The question is which of 10 crystals of space group Pm that contain germanium has a mean nearest-neighbour distance of 2.426 Å, within 0.010 Å. We calculate the mean nearest-neighbour distance with r2SCAN in VASP, one candidate at a time. To guide the choice, the table gives the mean atomic mass of every candidate, which we already have.

| candidate | mean atomic mass (u) |
|---|---|
| Pd4Si3Ge | 72.82 |
| CoNi2PtGe4 | 82.74 |
| Si7Ge | 33.65 |
| Ni3RuSi2Ge2 | 59.82 |
| Co3NiGe2 | 63.46 |
| SiGeSn4As8 | 83.92 |
| ZrHf3Si2Ge2 | 103.52 |
| Ni2Pd4GeSn2 | 94.79 |
| In3Ge2BiTe8 | 122.82 |
| Si5Ge5SnC | 52.86 |

A useful guide comes from earlier results for crystals of space group Pm that contain germanium: where the mean atomic mass is higher, the mean nearest-neighbour distance is mostly larger as well.

1. The search begins with In3Ge2BiTe8, with a mean nearest-neighbour distance of 2.876 Å.
2. That is too high, so the next candidate should have a lower mean atomic mass. We chose Si5Ge5SnC, whose mean atomic mass is 52.86 u, and it gives 2.251 Å.
3. A linear estimate from the two most recent results gives a mean atomic mass of about 72.45 u. The nearest remaining crystal is Pd4Si3Ge, with 72.82 u, and it gives 2.447 Å.
4. A straight line through the last two results puts the target at a mean atomic mass of about 70.68 u. Of the remaining candidates, Co3NiGe2 (63.46 u) comes nearest, and it gives 2.365 Å.

After four runs, we stop here without a suitable crystal. To meet the target of 2.426 Å, the mean atomic mass should lie between 63.46 u and 72.82 u, as both our results and the search rule indicate. No remaining candidate has mean atomic mass in that interval. The closest we came was Pd4Si3Ge, with 2.447 Å.